Screening films that contain carbon by electron affinity

Which of 9 films that contain carbon has an electron affinity of 2.4 eV, within 0.1 eV? Candidates are calculated one at a time with r2SCAN using VASP 6.6.1.

Earlier calculations give the band gap for every candidate. They are listed here.

```
candidate	crystal structure	film	band gap (eV)
SiC(100)	C2/m	19.9 Å	0.7
CaCd2C3N6(010)	C2/m	10.7 Å	2.9
NaCNO(11-20)	R3m	6.9 Å	5.2
Cs2PtC2(11-20)	P-3m1	11.5 Å	1.1
Si2Ge2SnC(11-20)	P3m1	3.8 Å	0.8
NbSi3C4(11-20)	R3m	6.3 Å	0.4
CdSiTeC(11-20)	R3m	7.8 Å	0.9
Na2PdC2(11-20)	P-3m1	8.9 Å	0.8
KSeCN(010)	Pbcm	13.4 Å	4.2
```

Candidates are chosen with one trend in mind. In earlier results for films that contain carbon, those with a larger band gap mostly show a smaller electron affinity.

Candidate one is NbSi3C4(11-20). Its calculated electron affinity is 4.2 eV.

This is too high. So a crystal with a larger band gap is next: CaCd2C3N6(010), with 2.9 eV. It gives 2.6 eV.

The value exceeds the target. The search moves to a larger band gap. KSeCN(010) has 4.2 eV and gives 1.7 eV.

The search ends here without a match. Based on the results so far and the rule that guided the search, the wanted crystal should have a band gap between 2.9 eV and 4.2 eV. None of the untried candidates falls in that range. The closest result was that of CaCd2C3N6(010), at 2.6 eV.